**Biaxial strain in the (0001) plane as a means to set the mean nearest-neighbour distance of AlInAsP (P3m1)**

The aim here is to find the biaxial strain in the (0001) plane that gives AlInAsP (P3m1) a mean nearest-neighbour distance of 2.4243 Å, within 0.0008 Å. All runs use SevenNet-0+D3(BJ), in SevenNet 0.13.0. Values can be obtained at -1, -0.5, 0, +0.5 and +1 %, but not in between.

At +1 %, the first run gives 2.4360 Å. The result so far is too high. Since stretching a crystal usually moves its atoms apart, the next setting is 0 %. It gives 2.4283 Å.

A linear estimate from the last two runs puts the target near -0.52 %. The closest available setting is -0.5 %, which gives 2.4244 Å. This is within the tolerance. The search ends here.

The table below lists all runs in the order in which they were made.

```
strain (%)	mean nearest-neighbour distance (Å)
1	2.4360
0	2.4283
-0.5	2.4244
```